**Search among crystals that contain gallium for a crystal with a given band gap**

Which of 12 crystals that contain gallium has a band gap of 3.304 eV within 0.100 eV? The band gap is calculated with PBE in GPAW 26.7.0, one candidate at a time. All crystal structures were relaxed beforehand with PBE+D3(BJ). For all candidates, the mean atomic mass is known beforehand and listed below.

```
candidate    structure  mean atomic mass (u)
Ga4Se3S           P3m1                 68.48
LiGaH4O4          P2/m                 14.47
Ga3InTeSe3        P3m1                 86.06
LiGaCl4           C2/m                 36.41
GaSe               R3m                 74.35
Ga2Tl2TeSe3       P3m1                114.09
GaS                R3m                 50.89
ScGaO3            P3m1                 32.54
Ga3InSe3S         P3m1                 74.12
Ga2SeS           P-3m1                 62.62
GaInSeS            R3m                 73.89
GaSbAs2           P3m1                 85.33
```

The choice uses the trend found earlier for crystals that contain gallium: a higher mean atomic mass mostly comes with a smaller band gap.

The search begins with GaInSeS, with a band gap of 0.775 eV. This is too low, so a crystal with a lower mean atomic mass follows: LiGaH4O4 (14.47 u), which gives 3.299 eV. It is thus the crystal sought, identified after two runs.